Our task is to find, among 14 films with (100) faces, a crystal whose ionisation energy is 7.22 eV, within 0.20 eV. We use PBEsol in SIESTA 5.4.2 and calculate one candidate after another. Here is the band gap for each candidate, as found in earlier calculations:

```
candidate          crystal structure                     film  band gap (eV)
CsCuO(100)                      Cmcm                   11.8 Å            1.1
ZrTiO4(100)                   Pmn2_1                    5.8 Å            4.1
Ba2ZrS4(100)                  I4/mmm                   12.3 Å            0.7
Si4Ge(100)                      C2/m         11.3 Å, H-capped            1.1
Ba6Sr5Pb4S15(100)                  –  11 Å, Pb at the surface            1.0
ZrHfO4(100)                     P2_1                   10.1 Å            3.4
BaSrO4(100)                   Pmn2_1                   10.1 Å            2.5
Li3PS4(100)                    I-42m                    5.5 Å            2.7
BaFe2S2O(100)                   Pmmn                    3.8 Å            0.1
Zn3Te2Se(100)                   Imm2                    8.4 Å            2.2
SiO2(100)                     rutile                    8.5 Å            4.5
KMgBi(100)                         –    7 Å, K at the surface            0.4
Al3InO6(100)                       –  12 Å, In at the surface            3.2
Sc3In2N5(100)                   C2/m                   18.6 Å            0.4
```

Here is a helpful pattern from earlier results: among films with (100) faces, the band gap and the ionisation energy mostly rise together. So we let the band gap guide our choice. The first candidate is Sc3In2N5(100), which gives 3.68 eV. To bring the value up, we go to a crystal with a larger band gap: Al3InO6(100), at 3.2 eV. This gives 6.69 eV. The linear estimate from the last two results is a band gap of about 3.7 eV. Among those left, ZrHfO4(100) is nearest at 3.4 eV, and its result is 6.99 eV. Since the result is too low, the next candidate should have a larger band gap. We take ZrTiO4(100) (4.1 eV) and get 7.34 eV. This crystal meets the target of 7.22 eV, so no more candidates need to be checked. In total the search took four runs.